This search covers 14 crystals of three elements. The goal is a band gap of 5.4 eV within 0.2 eV, and we calculate candidates one at a time using PBE+D3(BJ) in CP2K. We took structures that had already been relaxed with PBEsol.

Below is the mean atomic mass for all candidates, known before the search starts.

| candidate | mean atomic mass (u) |
|---|---|
| SrCaF4 (P4/mmm) | 33.95 |
| BPO4 (P1) | 17.63 |
| SrZn2Ag (P4/mmm) | 81.56 |
| AlBiO3 (R-3) | 56.79 |
| Hg5Te4Se (Cm) | 159.23 |
| CaHgCl3 (R3c) | 69.40 |
| Ag4Cl3F (P4/mmm) | 69.60 |
| GaBP2 (P-4m2) | 35.62 |
| Al3GaF12 (Im-3m) | 23.67 |
| SrCuP (P6_3/mmc) | 60.71 |
| In2Si2O7 (C2/m) | 36.16 |
| CaZn4Cu (Cmmm) | 60.86 |
| CsLuS2 (R-3m) | 93.00 |
| HgCdSe2 (P3m1) | 117.74 |

Past results for crystals of three elements point the way: a higher mean atomic mass has mostly come with a smaller band gap, and the choice follows from that.

Our first calculation is for HgCdSe2 and gives 0.0 eV. Below the target. In2Si2O7 has a lower mean atomic mass, 36.16 u, and gives 2.9 eV. That is too low, so a crystal with a lower mean atomic mass is next: BPO4, whose mean atomic mass is 17.63 u. It gives 5.4 eV. That matches the target of 5.4 eV, and the search ends after three runs.